Which of the films with (010) faces has the wanted minimum direct gap?

Which crystal has a minimum direct gap of 3.154 eV, within 0.100 eV? There are 14 films with (010) faces to choose from. We calculate the minimum direct gap for one at a time, with PBE in VASP 6.6.1.

From earlier calculations, each candidate has a known mean nearest-neighbour distance. The table gives them.

```
candidate        crystal structure                    film  mean nearest-neighbour distance (Å)
Zr2HfO6(010)                     –  8 Å, Hf at the surface                                 2.02
HfTiS4(010)                     Pc                   6.2 Å                                 2.36
Si3GeO8(010)                  Immm                   9.1 Å                                 1.76
ZnBe3O4(010)                  Amm2                   6.8 Å                                 1.54
TeO2(010)               P2_12_12_1                   5.1 Å                                 1.87
BiSb3Te4S2(010)                 Cm                   6.3 Å                                 2.70
Sr2CuO3(010)                  Immm                   8.0 Å                                 2.12
AlGaSbAs(010)                   Cm                   6.3 Å                                 2.53
MgSiN2(010)                 Pna2_1                  13.0 Å                                 1.81
Ga3InAs4(010)                   Cm                   8.3 Å                                 2.49
Ba2LaNbO6(010)                C2/m                   6.1 Å                                 2.15
AlGa2AsPN(010)                   –  7 Å, As at the surface                                 2.06
Al5GaAs4P2(010)                 Cm                   6.0 Å                                 2.40
NbBiO4(010)                   P2/c                  11.5 Å                                 1.98
```

To choose, we look at earlier results for films with (010) faces. There, a smaller minimum direct gap mostly goes with a larger mean nearest-neighbour distance.

1. Start with NbBiO4(010). Its minimum direct gap is 2.582 eV.
2. We are too low. A crystal with a smaller mean nearest-neighbour distance should help. MgSiN2(010) has 1.81 Å and gives 3.170 eV.

The search ends here, since this crystal is the one we looked for.